**A crystal with the wanted band gap among crystals of three elements**

Goal: among 12 crystals of three elements, find one with a band gap of 3.08 eV (tolerance 0.20 eV). Each candidate is calculated separately in GPAW at the PBEsol level. All calculations start from structures relaxed with HSE06. The mean atomic mass, already known, is listed for each candidate:

```
candidate  structure  mean atomic mass (u)
ZrTiO4          Pmmm                 33.85
InAsO3           R3m                 47.55
Al3InP4         Amm2                 39.96
B2SbAs         P-4m2                 54.58
GaInS2           R3m                 62.17
YAsO3            R3m                 42.36
VAuO3            R-3                 59.18
Ba2MgAs2      Cmc2_1                 89.76
GaHO2           Pnma                 25.68
BePbN2         I-42d                 61.06
Be4SO3          Imma                 14.51
Al3GaP4         Amm2                 34.32
```

Among crystals of three elements, a higher mean atomic mass mostly goes with a smaller band gap, according to earlier results. The choice follows this.

For YAsO3, taken first, the band gap is 4.25 eV. Since the value is too high, a crystal with a higher mean atomic mass is chosen next. This is VAuO3, with 59.18 u, and it gives 0.39 eV. On a linear estimate, the required mean atomic mass is about 47.46 u. The nearest remaining crystal, InAsO3 with 47.55 u, gives 2.40 eV. Stopping here. Between 42.36 u and 47.55 u is where the mean atomic mass of the wanted crystal should be, judging by the results and the search rule, yet every remaining candidate falls outside that range. InAsO3 came closest, with 2.40 eV. The target was 3.08 eV.